This section describes a search for the biaxial strain in its plane at which the calculated ionisation energy of PtSnS4 (single layer) equals 6.043 eV within 0.009 eV. All runs used PBE as implemented in VASP. Runs are available at -1, 0, +1 and +2 % and at no other settings.

The initial setting of 0 % results in 6.114 eV. The value is too high. A further run at +2 % was needed to determine the direction of the trend, and gives 6.232 eV. A linear estimate based on the last two points places the target near -1.2 %. We therefore ran at -1 %, the closest setting available, and obtained 6.049 eV. This lies within the tolerance, and the search ends here.